Which of 16 crystals that contain indium has a mean nearest-neighbour distance of 2.75 Å, within 0.05 Å? The mean nearest-neighbour distance is calculated with PBEsol in VASP, one candidate at a time.

The mean atomic mass of each candidate, known beforehand, is listed below.

```
candidate             mean atomic mass (u)
Zr3InN4 (Pm-3m)                      55.57
In5Ni4Cu (P4/m)                      87.24
Sc4In3N7 (Cm)                        44.45
GaInN2 (R3m)                         53.14
Al3InO6 (C2/m)                       29.18
AlIn2Sb3 (Cc)                       103.65
GaInTe2 (I222)                      109.94
In4Sb3As (Cmmm)                     112.44
InB5N6 (P31m)                        21.08
In5Sb4P (R3m)                       109.21
AlIn2Bi3 (P3m1)                     147.26
In3Ag7Au2 (Amm2)                    124.46
AlInCd2O5 (P6_3/mmc)                 49.62
AlIn2Sb2As (Cm)                      95.84
In2Bi (P6_3/mmc)                    146.21
GaIn2SbAs2 (P3m1)                    95.16
```

Among crystals that contain indium, a higher mean atomic mass has mostly gone with a larger mean nearest-neighbour distance in earlier results, and the search uses this. In4Sb3As comes first and gives 3.08 Å. Since that is too high, In5Ni4Cu, with a lower mean atomic mass of 87.24 u, is next. Result: 2.67 Å. The linear estimate is a mean atomic mass of about 92.16 u. Of the remaining candidates, GaIn2SbAs2 comes closest with 95.16 u, and it gives 2.61 Å. GaIn2SbAs2 breaks the rule of thumb: its result lies further from the target, so more than the mean atomic mass plays a part. Since that is too low, In5Sb4P, with a higher mean atomic mass of 109.21 u, is next. Result: 2.74 Å. That is the crystal sought. Search complete after four runs.